Screening of crystals that contain arsenic by bulk modulus

Candidates: 10 crystals that contain arsenic. Wanted: a bulk modulus of 62 GPa, tolerance 1 GPa. The bulk modulus is computed candidate by candidate with WC in SIESTA.

Known volumes per atom from earlier calculations, listed by candidate:

| candidate | volume per atom (Å³) |
|---|---|
| GaIn2SbAs2 (Imm2) | 28.85 |
| In6SbAs2P3 (P31m) | 28.12 |
| SrCaAsBr (P4/mmm) | 28.59 |
| Si3As4 (P-43m) | 21.68 |
| In2BiAs (P-4m2) | 33.40 |
| In2AsP (P3m1) | 27.12 |
| MgSnAs2 (I-42d) | 28.14 |
| Ca3AsN (Pm-3m) | 20.91 |
| Na4HgAs2 (R-3m) | 27.87 |
| LaYBe3As4 (P-6m2) | 22.34 |

For crystals that contain arsenic, earlier results link volume per atom and bulk modulus. A larger volume per atom mostly means a lower bulk modulus. The next candidate is chosen on that basis. Candidate 1 is MgSnAs2. The calculated bulk modulus is 51 GPa. The value is too low, so the search moves to a smaller volume per atom. In2AsP has 27.12 Å³, and its result is 62 GPa. This is the crystal that was looked for. The search ends here.